This search looks for the strain along [001] under uniaxial stress that gives NiPt2IrSi4 (Pm) a mean nearest-neighbour distance of 2.3827 Å, within 0.0010 Å. Each run is a calculation with PET-MAD-S 1.6 in UPET 0.3.1. The calculations could be run only at -1.5, 0, +1.5 and +3 %.

The first run, at −1.5 %, gives 2.3711 Å. A known effect guides the next step: stretching a crystal usually moves its atoms apart. The value so far is too low. So the search moves to 0 %. That run gives 2.3753 Å.

The last two runs define a straight line. It hits the target at roughly +2.6 %. At +3 %, the nearest setting, the value is 2.3848 Å. The target lies between the results at 0 % and +3 %. So the next run is at +1.5 %, between the two. It gives 2.3798 Å. The two neighbouring settings +1.5 % and +3 % enclose the target of 2.3827 Å. Yet neither result lands within the tolerance. There is no setting in between to try. The best available is +3 %, at 2.3848 Å. A linear estimate places the target near +2.4 %.